Goal: find the strain along [111] under uniaxial stress that brings the transverse strain of Cr4GaCuS8 (F-43m) to -0.564 %, give or take 0.050 %. Method: MACE-MPA-0, code: MACE 0.3.16. The setup allows runs at -2, -1, +1 and +2 % and at nothing in between.

Starting point: +1 %, which gives -0.273 %.

The value so far is too high. Since a crystal that is stretched in one direction usually shrinks across it, the next setting to try is +2 %, which gives -0.539 %.

That is within the tolerance, so the search ends here.